The effective electron mass of HfO2 (Pca2_1) depends on the strain along [001] under uniaxial stress. We look for the setting that gives 1.624 mₑ, within 0.009 mₑ. Each run uses HSE06 in the unnamed code. The runs exist for -2.25, -1.5, -0.75 and 0 %, and for no other settings.

At 0 % the calculation gives 1.801 mₑ. The first run used a setting at one end of the range and gave a value that is too high. Only settings on one side remain. The next run therefore uses -1.5 %, which gives 1.669 mₑ.

The linear estimate from the last two runs is about -2.01 %. The nearest setting we can use is -2.25 %. The result is 1.620 mₑ. This meets the target of 1.624 mₑ. The search ends.